Adjusting strain along [010] under uniaxial stress to obtain a given volume per atom for CdPb5Te6 (C2/m)

Calculations with PBE, run in Quantum ESPRESSO, are used to locate the strain along [010] under uniaxial stress at which the volume per atom of CdPb5Te6 (C2/m) comes to 34.5 Å³, with a tolerance of 0.1 Å³. Calculations are available at 0, +1.5, +3 and +4.5 % and at no other settings.

The first run, at 0 %, gives 34.2 Å³. The value so far is too low. Since stretching a crystal usually gives it more volume, the next setting is +1.5 %, which gives 34.3 Å³. Drawing a straight line through the two latest points, one expects the target at roughly +4.5 %. At +4.5 %, the nearest setting available, the calculation gives 34.7 Å³. According to a straight line through the two most recent results, the target lies at about +3.0 %. Since the nearest setting available is +3 %, the next run is made there and gives 34.5 Å³. Here the result agrees with the target of 34.5 Å³ to within the tolerance, and the search closes after four runs.